For ZnTe (P6_422), the biaxial strain in the (11-20) plane is varied until the mean nearest-neighbour distance equals 2.670 Å within 0.003 Å. All runs use PBEsol in the unnamed plane-wave code. No settings other than -2.4, -1.2, 0, +1.2 and +2.4 % are available for runs.

First, 0 % is tried, giving 2.662 Å.
The value so far is too low. Since stretching a crystal usually moves its atoms apart, +1.2 % was run next. It gave 2.672 Å.
The search is complete after two runs: at +1.2 %, the result is 2.672 Å.
For exactly 2.670 Å, interpolation gives about +0.96 %.